For VO2 (P4_2/mnm), find the biaxial strain in the (001) plane that gives a density of 4.641 g/cm³, within 0.010 g/cm³. Method PBEsol, program VASP 6.6.1. Only -2, -1, 0, +1 and +2 % are available as settings.

Start at -2 %, giving 4.881 g/cm³.

The value is too high. Since stretching a crystal usually lowers its density, the next setting is 0 %, which gives 4.762 g/cm³.

A straight line through the last two results points to about +2.0 %. +2 % is the nearest setting and gives 4.643 g/cm³.

This lies within tolerance. No further runs are needed.

Each run made so far appears below, in the order it was made.

```
strain (%)  density (g/cm³)
-2                    4.881
0                     4.762
2                     4.643
```